Finding the share of P replaced by As that gives SnP (rock salt) the wanted longitudinal speed of sound

The question addressed here is at which share of P replaced by As the longitudinal speed of sound of SnP (rock salt) reaches 4.369 km/s, within 0.040 km/s, and calculations with UPET 0.3.1 at the PET-OMAD-S level are used to answer it. It should be kept in mind that the available settings are limited to 0, 25, 50, 75 and 100 %.

A calculation at 100 % provides the starting value of 3.962 km/s.

A value that is too low at the very end of the range leaves only the settings on one side to be tried, and the search accordingly moved to 50 %, where the result was 4.367 km/s. Since this meets the target of 4.369 km/s within the tolerance, the search ended here, having required two runs in all.